Adjusting the share of W replaced by Co to obtain the required lattice parameter a in TaWMo (P3m1)

Using VASP with PBE, a series of runs is made to locate the share of W replaced by Co at which the lattice parameter a of TaWMo (P3m1) matches 4.5153 Å to within 0.0100 Å. Only the settings 0, 33.3, 66.7 and 100 % are available for these runs.

The first run, at 66.7 %, gives 4.4577 Å. That is too low, but which way to go is not yet known from one run. A trial at 0 % gives 4.5366 Å.

The last two points, joined by a straight line, meet the target at around 18 %. Taking the nearest available setting, 33.3 %, the result is 4.4890 Å. No setting meets the tolerance. The target of 4.5153 Å lies between the results for the neighbouring settings 0 % and 33.3 %, but neither is close enough. The nearer is 0 %, at 4.5366 Å. A straight line between the two results reaches the target at about 15 %.